This search looks for the biaxial strain in the (010) plane that brings the band gap of NaHO (P2_1/m) to 2.92 eV (tolerance 0.01 eV). Calculations use PBEsol in VASP 6.6.1. The available settings are limited to 0, +0.75, +1.5 and +2.25 %, and the answer must be sought among these.

At 0 % the first run comes out at 2.99 eV. Since the first run already used an extreme setting and its value was too high, the search can only move one way. +0.75 % is next and gives 2.92 eV. This falls within the tolerance of the target, and the search ends after two runs.